A screen of crystals that contain gallium for a chosen electronic permittivity

We search 9 crystals that contain gallium for one with an electronic permittivity of 6.185, within 0.200, computing candidates one by one with r2SCAN in the unnamed code. The table below lists the minimum direct gap for each candidate, as known from earlier calculations.

<table>
<tr><th>candidate</th><th>structure</th><th>minimum direct gap (eV)</th></tr>
<tr><td>Ga6AsP5</td><td>P3m1</td><td>1.420</td></tr>
<tr><td>LiGaMo2O8</td><td>P-1</td><td>4.010</td></tr>
<tr><td>ZnAlGaSe4</td><td>I-4</td><td>2.545</td></tr>
<tr><td>NbGaCl6</td><td>R-3</td><td>1.489</td></tr>
<tr><td>AlGaIn2AsP3</td><td>Pmm2</td><td>1.471</td></tr>
<tr><td>GaN</td><td>zinc blende</td><td>2.169</td></tr>
<tr><td>Sc2GaInO6</td><td>R3</td><td>3.982</td></tr>
<tr><td>GaPO4</td><td>I-4</td><td>5.839</td></tr>
<tr><td>Ga2InP3</td><td>I-4m2</td><td>1.617</td></tr>
</table>

The choice is guided by earlier results for crystals that contain gallium: where the minimum direct gap is larger, the electronic permittivity is mostly lower.

A first run on Sc2GaInO6 yields 4.321.

Since the result falls short, the next pick has a smaller minimum direct gap: ZnAlGaSe4 at 2.545 eV, yielding 6.145.

With this result, the crystal that was looked for is found after two runs.